### Pressure needed for the target Fermi velocity of Fe2NiSi (F-43m)

This report tracks a search for the pressure that brings the Fermi velocity of Fe2NiSi (F-43m) to 2.446 ×10⁵ m/s within 0.008 ×10⁵ m/s, using LDA in FLEUR. The structures used here had been relaxed with PBEsol. Runs are possible only at 0, 5, 10, 15 and 20 GPa.

Run 1 at 0 GPa gives 2.491 ×10⁵ m/s. Result of the first run: too high, at the end of the range of settings. The search therefore continues on the one remaining side, with 10 GPa, which gives 2.411 ×10⁵ m/s.

By a straight line through the last two points, the target lies near 5.6 GPa. At 5 GPa, the closest available, the result is 2.451 ×10⁵ m/s. This is within tolerance of the target, so the search ends.